The aim was to find the biaxial strain in the (001) plane at which the density of BaSrFeBiO6 (F-43m) reached 6.982 g/cm³, within 0.020 g/cm³. Calculations with PBEsol in VASP 6.6.1 were used. Runs were possible only at 0, +1.2, +2.4 and +3.6 %.

The first run, at 0 %, gave 7.096 g/cm³.

The value so far was too high. Since stretching a crystal usually lowers its density, the next run used +2.4 %, which gave 6.856 g/cm³.

From a straight line through the last two points, the target lay at about +1.1 %. A run at the nearest available setting, +1.2 %, returned 6.975 g/cm³.

This was close enough to 6.982 g/cm³ to end the search. In total it took three runs.

The runs were carried out in the following order.

| strain (%) | density (g/cm³) |
|---|---|
| 0 | 7.096 |
| 2.4 | 6.856 |
| 1.2 | 6.975 |